Goal: find the biaxial strain in the (001) plane that brings the in-plane stress of Ga3AsP2O12 (C2) to −1.27 GPa, give or take 0.10 GPa. Method: r2SCAN, code: VASP. Runs are possible only at -1.6, -0.8, +0.8 and +1.6 %.

Starting point: +1.6 %, which gives 1.06 GPa.

The current result is too high. It helps to recall that more stretching needs more tensile stress. Following that, we moved to +0.8 %, with a result of 0.53 GPa.

Drawing a straight line through the last two points puts the target near −1.92 %. So we go to −1.6 %, which gives −1.20 GPa.

That is within the tolerance, so the search ends here.

The runs described above are listed below in the order in which they were made.

```
strain (%)	in-plane stress (GPa)
1.6	1.06
0.8	0.53
-1.6	-1.20
```